**Search over pressure for a target mean nearest-neighbour distance in WGe2 (I4/mmm)**

At which pressure does the mean nearest-neighbour distance of WGe2 (I4/mmm) come to 2.667 Å, within 0.001 Å? We answer this with PBEsol runs in VASP. The setup allows runs at 0, 1.5, 3 and 4.5 GPa and at no other settings.

At 0 GPa the calculation returns 2.677 Å.

The value so far is too high. Since pressure usually brings the atoms closer together, the next run moves to 3 GPa, which gives 2.667 Å. That is within the tolerance. The search takes two runs in total.